For Ti7C2N5 (C2/m), I need the pressure that brings the lattice parameter a to 9.922 Å, within 0.007 Å. The runs use MACE-MPA-0 in MACE. Runs are possible at 0, 4, 8 and 12 GPa only.

Starting point 0 GPa. Result: 10.017 Å. So far the result is too high. I know that pressure usually shortens the lattice parameters. That points to 8 GPa, and there I got 9.923 Å. This is within tolerance: 9.923 Å at 8 GPa, after two runs.